The question was which of 12 sheets that contain tellurium has a minimum direct gap of 1.29 eV, to within 0.04 eV. I calculated the minimum direct gap for one candidate at a time with PBE+D3(BJ) in VASP. Here are the mean nearest-neighbour distances of the candidates, as known from previous calculations:

```
candidate            form  mean nearest-neighbour distance (Å)
W2Mo2Te3S5       2 layers                                 2.48
BiSb5Te6Se3  single layer                                 2.98
TeO2         single layer                                 1.94
PtTeS        single layer                                 2.53
InSbTe2S         3 layers                                 2.85
ZrTeSe       single layer                                 2.76
ScSb3Te5Se       2 layers                                 2.86
SbAsTeSe2        2 layers                                 2.78
ZnSnTe2      single layer                                 2.71
Sb6Te8S      single layer                                 2.98
Re3Te2Se2Br  single layer                                 2.57
Mo2TeS3      single layer                                 2.45
```

I chose candidates with one trend in mind: in earlier results for sheets that contain tellurium, those with a larger mean nearest-neighbour distance tend to have a smaller minimum direct gap. First up was Sb6Te8S, at 0.85 eV. That is too low, so the next candidate had a smaller mean nearest-neighbour distance: ZrTeSe, at 2.76 Å. It gave 0.63 eV. ZrTeSe went the wrong way, contrary to the rule of thumb, which shows that the mean nearest-neighbour distance is not the whole story. Being below the target, this pointed towards a smaller mean nearest-neighbour distance, so I took Mo2TeS3 next, with a mean nearest-neighbour distance of 2.45 Å, and got 1.51 eV. Fitting a straight line to the last two results gives a mean nearest-neighbour distance of 2.53 Å or so for the target. Among the rest, PtTeS is closest at 2.53 Å, and its value came to 1.29 eV. So this is the crystal in question, and the search ended after four runs.